## Strain along [0001] under uniaxial stress required for a target volume per atom in NbAl10W (R-3)

The question here is at which strain along [0001] under uniaxial stress the volume per atom of NbAl10W (R-3) reaches 15.995 Å³, within 0.009 Å³. Calculations with PET-OMat-S in UPET 0.3.1 are used to answer it. Runs are possible at -2, -1, 0, +1 and +2 % and at no other setting.

The first run, at −1 %, gives 15.845 Å³. The value so far is too low. Since stretching a crystal usually gives it more volume, the next run moves to 0 %, which gives 15.864 Å³.

The last step went the right way but not far enough, so the next run is at +1 %, further on. It gives 15.918 Å³. A straight line through the last two runs reaches the target at about +2.4 %. The nearest available setting is +2 %, which gives 16.001 Å³. This meets the tolerance, and no further runs are needed.